## Tuning the product of resistivity and mean free path of VNi2 (Immm) by pressure

This section determines the pressure at which the product of resistivity and mean free path of VNi2 (Immm) reaches 6.688 ×10⁻¹⁶ Ω m², within 0.005 ×10⁻¹⁶ Ω m², using PBE calculations in VASP. Calculations are available only at the settings 0, 1.5, 3 and 4.5 GPa.

At 0 GPa, the initial run gives 6.768 ×10⁻¹⁶ Ω m².

The value from the first run, made at the end of the available range, is too high. The search accordingly moves to the settings that remain on one side, beginning with 3 GPa, which gives 6.691 ×10⁻¹⁶ Ω m². The result therefore matches the target of 6.688 ×10⁻¹⁶ Ω m² within the tolerance, and no further runs are needed.